At which pressure does ZrTiN2 (P4/mmm) have a minimum optical phonon frequency of 226 cm⁻¹, within 1 cm⁻¹? This is determined with PBE calculations in VASP 6.6.1. Only the following settings are available for runs: 0, 2, 4 and 8 GPa.

Starting at 0 GPa gives 217 cm⁻¹. The opening run at the end of the available range fell short of the target. With one side excluded, 4 GPa is tried next. It gives 221 cm⁻¹.

A straight line through the last two runs reaches the target near 9.0 GPa. The nearest available setting, 8 GPa, gives 225 cm⁻¹. With this result inside the tolerance, the search ends. It took three runs.